This section reports on a search for the thickness of a film with (11-20) faces at which AlInAs2 (P3m1) attains an ionisation energy of 5.6 eV, with a tolerance of 0.1 eV. All runs use PBEsol in VASP. Only the settings 4.1, 8.3, 12.4 and 16.6 Å are open to calculation in the present work.

The initial run was made at 8.3 Å and produced 5.3 eV. The result lies below the target. Since one run alone does not indicate the direction of change, a further calculation was performed at 12.4 Å. It gave 5.1 eV. The last step went in the wrong direction, so the next run was made on the other side, at 4.1 Å. It gave 5.6 eV. The tolerance is met, and the search is accordingly closed.